We are looking for a crystal among 13 crystals of space group C222 whose band gap is 5.826 eV to within 0.300 eV. The band gap is calculated for one candidate after another, using mBJ in VASP. Before these calculations, the structures had been relaxed with another method, PBE.

We do not need to calculate the mean atomic mass, because it is already known for all candidates, and the table lists it.

```
candidate  mean atomic mass (u)
Ti2SnO6                   34.49
W2MoSi6                   70.24
TiSi2O6                   22.23
SnC2O6                    26.53
In6P5N                    71.48
Al6P5N                    27.56
ZrSi2O6                   27.04
Sn2CO6                    38.38
In3AsP2                   80.22
Si2CO6                    18.24
HfSi2O6                   36.74
Ge2CO6                    28.14
Ga6P5N                    48.93
```

A useful guide here comes from earlier results for crystals of space group C222. In these, a higher mean atomic mass is mostly found together with a smaller band gap, and we chose candidates accordingly.

1. We start with ZrSi2O6. Its band gap is 6.314 eV.
2. We need to bring the value down, so the next crystal should have a higher mean atomic mass. We pick Ge2CO6 (28.14 u) and get 5.666 eV.

That matches the target of 5.826 eV, and so this crystal is the one sought. The search took two runs in total.